## Screening crystals of space group P-3m1 by minimum direct gap

This search goes through 9 crystals of space group P-3m1 for a minimum direct gap of 1.942 eV, within 0.100 eV. HSE06@PBE calculations in GPAW 26.7.0 treat one candidate at a time. The crystal structures were relaxed beforehand with PBE. The table lists the known mean atomic mass for each candidate.

\begin{tabular}{lr}
\hline
candidate & mean atomic mass (u) \\
\hline
K3Ta2NbO9 & 47.74 \\
Al2GaInO6 & 33.45 \\
MgB2C2 & 13.99 \\
Ca2HN & 23.79 \\
Li2Mg2Pb2O5 & 50.63 \\
Rb2SnF6 & 44.85 \\
CsAu3Se2 & 146.96 \\
Y2SeO2 & 57.76 \\
HgSnPb4S6 & 111.70 \\
\hline
\end{tabular}

The choice is guided by earlier results for crystals of space group P-3m1: where the mean atomic mass is higher, the minimum direct gap is mostly smaller.

K3Ta2NbO9 comes first. Its minimum direct gap is 3.910 eV. That is too high, so the next candidate has a higher mean atomic mass: HgSnPb4S6, at 111.70 u. It gives 0.707 eV. Since the value is too low, Y2SeO2 is tried next for its lower mean atomic mass of 57.76 u. It gives 3.355 eV. After three runs, no match has been found. The results and the guiding rule place the mean atomic mass of the wanted crystal between 57.76 u and 111.70 u, but no untried candidate lies in that interval. The nearest value came from HgSnPb4S6: 0.707 eV.